CoNiSi4 (P4/mmm) with the biaxial strain in the (001) plane varied to match a required density

The exercise asked at which biaxial strain in the (001) plane the density of CoNiSi4 (P4/mmm) reached 4.88 g/cm³, within 0.01 g/cm³. Calculations with MACE-MPA-0 in MACE 0.3.16 were used to answer it. Runs could be carried out only at -3.6, -2.4, -1.2 and 0 %, so the search was restricted to these settings.

The search started with a run at 0 %, which gave 4.84 g/cm³. The result so far was too low. Since stretching a crystal usually lowers its density, the next run used −2.4 %, which gave 4.92 g/cm³. From the last two runs, a linear estimate put the target at about −1.2 %. The nearest setting we could use was −1.2 %. It gave 4.88 g/cm³. The result was close enough to 4.88 g/cm³, within the tolerance, and the search stopped here.